The aim of this part of the work was to locate the biaxial strain in the (001) plane for which the band gap of SiO2 (rutile) equals 5.5 eV within a tolerance of 0.1 eV. The calculations were carried out with PW91 in FLEUR MaX-R8.1. All calculations were performed on structures that had previously been relaxed with PBEsol. Since runs are possible only at -3, -1.5, 0, +1.5 and +3 %, the answer is restricted to these values.

The first calculation, at +1.5 %, gives 5.2 eV. With the value below the target and only one run available, we probed the dependence with a calculation at -1.5 %, which gives 5.7 eV. The straight line defined by the last two results crosses the target at approximately -0.3 %, so the next run was made at 0 %, the nearest available setting. It yields 5.4 eV. The result is thus within the tolerance, and the search concluded after three runs in total.